The aim here is to find the biaxial strain in the (001) plane at which In5Sb3As2 (I-4m2) has a volume per atom of 33.034 Å³, to within 0.030 Å³. The runs were done with PET-OMat-S in UPET 0.3.1. Bear in mind that we can only look at -2.25, -1.5, -0.75 and 0 %, since those are the settings for which runs can be done here.

A first calculation at −0.75 % yields 33.472 Å³. The value so far is too high. Since stretching a crystal usually gives it more volume, the next setting to try is −1.5 %, which gives 33.250 Å³. A straight-line estimate through the last two runs lands at about −2.23 %. Since −2.25 % is the nearest available setting, that was run next, giving 33.018 Å³. The search is finished: the result lies within the tolerance, reached in three runs.